To find which of 12 crystals of two elements reaches a mean nearest-neighbour distance of 1.904 Å within 0.060 Å, the candidates are calculated one by one with SevenNet-0 in SevenNet 0.13.0.

Listed below is the mean atomic mass of each candidate, which is already known.

| candidate | mean atomic mass (u) |
|---|---|
| CdAg (CsCl type) | 110 |
| HfB2 (P6/mmm) | 67 |
| Tl2Au (I4/mcm) | 202 |
| AlIn3 (Cu3Au type) | 93 |
| CuIr2 (fluorite) | 149 |
| Ta3B2 (P4/mbm) | 113 |
| TiO2 (Pbcn) | 27 |
| YSn3 (Fm-3m) | 111 |
| SiO2 (P4_2/mnm) | 20 |
| SnP (rock salt) | 75 |
| WO3 (ReO3 type) | 58 |
| CoSi2 (fluorite) | 38 |

As earlier results for crystals of two elements show, those with a higher mean atomic mass tend to have a larger mean nearest-neighbour distance, which serves as a guide in choosing candidates.

With CdAg as the first candidate, the result is 2.945 Å.

To bring the value down, the next candidate is SiO2, whose mean atomic mass is lower at 20 u. The result is 1.775 Å.

According to a linear estimate from the last two results, the target lies at a mean atomic mass of about 30 u. Among those left, TiO2 is nearest (27 u) and gives 1.877 Å.

With this result inside the tolerance, the search among crystals ends after three runs.